**Which pressure sets the minimum optical phonon frequency of Pt3Sn (Cu3Au type) to a given value**

Question: at what pressure does the minimum optical phonon frequency of Pt3Sn (Cu3Au type) reach 97.51 cm⁻¹, within 0.50 cm⁻¹? I answered this with r2SCAN calculations in VASP. The setting can only take the values 0, 2.5, 5 and 7.5 GPa.

A first run at 0 GPa yields 86.98 cm⁻¹. Too low at the extreme setting means the remaining settings are all on one side. The next run uses 2.5 GPa and returns 90.66 cm⁻¹.

The last two runs, joined by a straight line, reach the target at roughly 7.2 GPa. At 7.5 GPa, the nearest possible setting, the result is 97.44 cm⁻¹. This meets the target within the tolerance. Total: three runs.